# The pressure needed for a chosen extinction coefficient at 589 nm in TaS2 (R-3m)

For TaS2 (R-3m), which pressure brings the extinction coefficient at 589 nm to 1.98, within 0.02? We calculate it with r2SCAN+D3(BJ), using VASP. The available runs are at 0, 2, 4 and 6 GPa only.

At 0 GPa the result is 1.93. The first run used a setting at the end of the range. Its result was too low. Only settings on one side remain. The next run uses 2 GPa. It gives 2.01. 0 GPa and 2 GPa are neighbouring settings, and the target of 1.98 lies between their results. Neither result is within the tolerance, though. The closer one is 2 GPa, at 2.01. A straight line between the two results reaches 1.98 at about 1.3 GPa.